## Finding the biaxial strain in the (110) plane that gives InAs (zinc blende) a chosen density

The biaxial strain in the (110) plane is varied until the density of InAs (zinc blende) comes to 5.68 g/cm³, within 0.01 g/cm³. The runs use PBEsol in VASP. Only -1.5, -1, -0.5 and 0 % are possible as settings for the runs.

At −0.5 %, the first value is 5.61 g/cm³. So far the result is too low. It is known that stretching a crystal usually lowers its density. This points to −1 % as the next setting, which gives 5.64 g/cm³. A linear estimate from the last two runs points to about −1.67 %. The closest setting on offer is −1.5 %. It gives 5.68 g/cm³. This is within the tolerance. The search is complete.

The following table gives each run in sequence, from first to last.

```json
[
  {"strain (%)": -0.5, "density (g/cm³)": 5.61},
  {"strain (%)": -1, "density (g/cm³)": 5.64},
  {"strain (%)": -1.5, "density (g/cm³)": 5.68}
]
```